We want a crystal with a formation energy of -2.9371 eV/atom, to within 0.0900 eV/atom, from a list of 11 crystals that contain magnesium. The calculations, with SevenNet-0 in SevenNet, go one candidate at a time.

The starting point is the mean nearest-neighbour distance of each candidate, which earlier calculations have already supplied:

| candidate | mean nearest-neighbour distance (Å) |
|---|---|
| CaMgO4 (P2_1/c) | 1.738 |
| MgZrCdGeO6 (R3) | 1.992 |
| CaMg3Se4 (Pm-3m) | 2.822 |
| MgSnN2 (P-6m2) | 2.168 |
| Na2MgC2O6 (R-3) | 1.567 |
| Mg3ZnCdO5 (Cm) | 2.016 |
| MgCdO2 (P4/mmm) | 2.288 |
| MgNb2O6 (Cmmm) | 1.978 |
| MgTiO3 (R-3) | 1.916 |
| Mg4As2S (P3m1) | 2.484 |
| Mg2CdCu (Heusler) | 2.875 |

The choice of candidates is guided by what earlier results show for crystals that contain magnesium: a larger mean nearest-neighbour distance usually comes with a higher formation energy. Starting with MgNb2O6, we find a formation energy of -2.5994 eV/atom. The last result lies above the target, which calls for a smaller mean nearest-neighbour distance. The candidate MgTiO3, at 1.916 Å, yields -2.9989 eV/atom. The target of -2.9371 eV/atom has now been reached closely enough, and this crystal ends the search after two runs.